This section asks which of 9 films that contain phosphorus reaches an ionisation energy of 5.1 eV, to within 0.1 eV. Candidates are calculated one by one with LAK in VASP 6.6.1. The geometries used here come from an earlier relaxation with PBE. Earlier calculations provide the band gap of the candidates. The following table summarises them.

| candidate | crystal structure | film | band gap (eV) |
|---|---|---|---|
| LiMgP(10-10) | P-62m | 22.7 Å | 0.912 |
| InP(110) | zinc blende | 10.5 Å | 1.672 |
| Al3PN2(100) | Imm2 | 10.0 Å | 2.402 |
| GaAlP2(11-20) | P3m1 | 9.7 Å | 2.292 |
| In2PN(11-20) | P3m1 | 5.8 Å | 0.820 |
| Al5AsP4(11-20) | R3m | 7.9 Å | 1.932 |
| Al5SbAs3P(11-20) | R3m | 8.2 Å | 1.377 |
| Al2InP3(010) | – | 12 Å, P at the surface | 1.720 |
| AlP(10-10) | wurtzite | 16.8 Å | 2.466 |

The choice of candidates rests on earlier results for films that contain phosphorus. In these, the ionisation energy is mostly higher where the band gap is larger. The first candidate, Al5AsP4(11-20), gives 6.0 eV. The result is above the target. The next candidate, LiMgP(10-10), has a smaller band gap of 0.912 eV and gives 4.0 eV. A straight line through the last two results puts the target at a band gap of about 1.473 eV. Of the crystals left, Al5SbAs3P(11-20) comes nearest (1.377 eV) and gives 5.4 eV. The three runs did not yield a crystal that meets the target of 5.1 eV. On the basis of the results and the search rule, such a crystal would have a band gap between 0.912 eV and 1.377 eV. There is no remaining candidate in that range. The closest value obtained was 5.4 eV, for Al5SbAs3P(11-20).